## Finding the biaxial strain in the (0001) plane that gives LaGa2 (P6/mmm) the wanted volume per atom

In this exercise, the biaxial strain in the (0001) plane is varied until the volume per atom of LaGa2 (P6/mmm) lies within 0.050 Å³ of 23.837 Å³. The volume per atom is calculated with PET-OMat-S in UPET. Runs can only be set up at the following settings: -1.5, -0.75, 0, +0.75 and +1.5 %.

Starting at −0.75 %, the result is 23.934 Å³. So far the result is too high, and it is known that stretching a crystal usually gives it more volume. The search therefore continues with −1.5 % and obtains 23.687 Å³. Since 23.837 Å³ lies between the results for the adjacent settings −1.5 % and −0.75 %, and neither is within the tolerance, no available setting fits. The best we can report is −0.75 %, giving 23.934 Å³. Linear interpolation between the two suggests about −1.04 %.